Goal: a minimum optical phonon frequency of 236.0 cm⁻¹ (within 0.6 cm⁻¹) for CdH2O2 (P-3m1), reached by changing the biaxial strain in the (0001) plane. Calculations were done with PBE+D3(BJ) in VASP 6.6.1. Runs were only possible at -2.4, -1.6, -0.8 and 0 %.

Starting at 0 %, we obtained 231.8 cm⁻¹. After the first run at the end of the range gave too low a value, the only settings left were on one side of it. We ran -0.8 % next. The result was 235.7 cm⁻¹. The value was within the tolerance, so we stopped after two runs.